The target is an effective hole mass of 2.99 mₑ, with a tolerance of 0.06 mₑ. We compute candidates from 11 crystals that contain tin one after the other, using r2SCAN+D3(BJ) in VASP 6.6.1.

The following table gives the band gap of the candidates, as obtained in earlier calculations.

| candidate | structure | band gap (eV) |
|---|---|---|
| MgSnO2 | P4/nmm | 1.741 |
| MgZnSn2O6 | R3 | 2.527 |
| ZrHfSnSe6 | P3m1 | 0.685 |
| Hf4TiSnS12 | P-1 | 0.593 |
| SnH20Se2C8Cl4 | P2_1/c | 3.065 |
| ZrSn2SeS5 | P3m1 | 1.004 |
| ZnSn3O4 | I4mm | 1.498 |
| ZrSn3S8 | C2/m | 0.852 |
| HfSnS4 | P-3m1 | 1.397 |
| SnS2 | P6_3mc | 1.587 |
| Sn3SeS5 | P3m1 | 1.162 |

Among crystals that contain tin, a larger band gap mostly goes with a larger effective hole mass, according to earlier results. We use this to pick the next candidate.

We begin with ZrHfSnSe6 and find 0.30 mₑ. Since the result is too low, we go to a larger band gap: MgZnSn2O6, at 2.527 eV, gives 2.04 mₑ. To raise the result, we pick SnH20Se2C8Cl4, whose band gap is larger at 3.065 eV. The calculation gives 2.98 mₑ. The value meets the target of 2.99 mₑ within the tolerance, so this crystal is the one we want.